## Finding a crystal with a given formation energy among crystals that contain gallium

To find which of 9 crystals that contain gallium reaches a formation energy of −0.4126 eV/atom within 0.0400 eV/atom, candidates are calculated in turn with GAM in VASP 6.6.1. Each candidate's mean atomic mass, which is already available, is given in the table below.

| candidate | mean atomic mass (u) |
|---|---|
| AlGa3P2N2 (I4/mmm) | 41 |
| Ga2SiS (I-42d) | 50 |
| Sc2Ga3InN6 (P-3m1) | 41 |
| AlGaPN (I-4m2) | 35 |
| GaIn6P7 (R3) | 70 |
| Ga6Sb2AsP3 (P3m1) | 69 |
| Al3GaP2N2 (I4/mmm) | 30 |
| Zr6Ga2Ni (P-62m) | 83 |
| Sc2Ga4FeGe2 (I4/mmm) | 63 |

In earlier results for crystals that contain gallium, candidates with a higher mean atomic mass have mostly had a lower formation energy. This is used here to narrow the choice.

1. The search starts with Sc2Ga4FeGe2. Its calculated formation energy is −0.3280 eV/atom.
2. To bring the value down toward the target, we move to a higher mean atomic mass with Ga6Sb2AsP3, whose mean atomic mass is 69 u. Its result is −0.2068 eV/atom.
3. The result for Ga6Sb2AsP3 went in the opposite direction to what the rule of thumb suggests, so the mean atomic mass is not the whole story. We go on with the search. To bring the value down toward the target, we move to a higher mean atomic mass with Zr6Ga2Ni, whose mean atomic mass is 83 u. Its result is −0.4254 eV/atom.

Its result matches the target of −0.4126 eV/atom within the tolerance, so the search stops after three runs with this crystal.